I tried to determine the strain along [111] under uniaxial stress at which TaC (rock salt) reaches a mean nearest-neighbour distance of 2.2357 Å, allowing a deviation of 0.0006 Å. All runs were done with PBE in GPAW 26.7.0. Runs were possible only at -2, -1, 0, +1 and +2 %, so I had to choose from these values.

For a starting point I chose −2 %. This gave 2.2326 Å. Because stretching a crystal usually moves its atoms apart, and my value was too low, I tried 0 % next and obtained 2.2386 Å. I drew a straight line through my last two results, which crosses the target near −1.0 %. The nearest setting available was −1 %, giving 2.2356 Å. Because this result is within the tolerance of the target, I did not need any further runs.